## Search over share of O replaced by N for a chosen maximum gap near the Fermi level of Si3GeO8 (C2/m)

The target was a maximum gap near the Fermi level of 3.055 eV for Si3GeO8 (C2/m), within 0.020 eV, reached by varying the share of O replaced by N. The calculations used PBEsol in Quantum ESPRESSO. Runs were possible only at 0, 4.17, 6.25 and 12.5 %.

The search started at 12.5 %, which gave 2.735 eV. The search opened at an extreme setting. The value there was under the target, so the next run moved inward to 6.25 %, which yielded 2.995 eV.

A straight line through the two latest runs gave about 4.8 % for the target, so the next run was at 4.17 %, the closest available. It gave 3.051 eV. As this lay within the tolerance, the search stopped here, having used three runs.